For TiSiGe (Fdd2) we seek the share of Ti replaced by Zr that brings its lattice parameter b to 8.900 Å, allowing a tolerance of 0.006 Å. The calculations are run with MACE-MPA-0 in MACE. We are restricted to the settings 0, 8.33, 12.5 and 25 %, since runs are possible at these and at no others.

The first run, at 0 %, gives 8.785 Å.

With the first run made at a limit of the range and its value too low, settings on only one side are left for consideration. 8.33 % is selected next. The result is 8.827 Å.

A straight line through the last two runs reaches the target at about 22.8 %. The nearest available setting is 25 %, which gives 8.902 Å.

The value is now close enough to 8.900 Å, and no further runs are needed.